**Tuning the mean nearest-neighbour distance of Ba4Ti3O10 (Cmce) by strain along [010] under uniaxial stress**

For Ba4Ti3O10 (Cmce), the strain along [010] under uniaxial stress is adjusted until the mean nearest-neighbour distance comes to 2.1371 Å, within 0.0010 Å. The mean nearest-neighbour distance is calculated with PBEsol in VASP. Runs are available only at -2.4, -1.2, 0, +1.2 and +2.4 %.

Run one is at +2.4 % and gives 2.1234 Å. The starting setting was the most extreme one available. Its value fell short of the target. Settings on the far side do not exist, so the search moved the other way. With 0 %, the value is 2.1372 Å. This value lies close enough to the target of 2.1371 Å. The search is complete. Between the runs, interpolation gives about +0.02 % for exactly 2.1371 Å.